Among 9 crystals of space group P3m1 that contain antimony, we look for a Fermi velocity of 7.33 ×10⁵ m/s, within 0.20 ×10⁵ m/s, by computing one candidate at a time with r2SCAN in the unnamed plane-wave code. The table below gives the mean nearest-neighbour distance of every candidate from earlier calculations.

```
candidate  mean nearest-neighbour distance (Å)
InAuPdSb                                  2.76
InAgAuSb                                  2.81
BSbP2                                     2.17
AuPdSnSb                                  2.77
NiAuSnSb                                  2.64
CuPd2Sb                                   2.61
CuPdSnSb                                  2.68
AgPdSnSb                                  2.75
InCuAuSb                                  2.68
```

In earlier results for crystals of space group P3m1 that contain antimony, crystals with a larger mean nearest-neighbour distance mostly show a higher Fermi velocity. The search relies on this trend. We start with InAuPdSb and obtain a Fermi velocity of 8.94 ×10⁵ m/s. The value exceeds the target. We therefore choose NiAuSnSb, whose mean nearest-neighbour distance is smaller at 2.64 Å, and obtain 7.35 ×10⁵ m/s. The value matches the target of 7.33 ×10⁵ m/s within the tolerance, so this crystal ends the search after two runs.